At which pressure does the lattice parameter b of Li4GeCO6 (C2) come to 5.2150 Å, within 0.0090 Å? We answer this with calculations using r2SCAN in the unnamed code. The settings available for the runs were 0, 4, 8, 12 and 16 GPa, and no others.

At 0 GPa, the first calculation gives 5.3141 Å.

The value so far is too high. Since pressure usually shortens the lattice parameters, the next setting should lie on the side that corrects this, so we try 8 GPa, which gives 5.2201 Å.

That is close enough to the target of 5.2150 Å, and the search stops after two runs.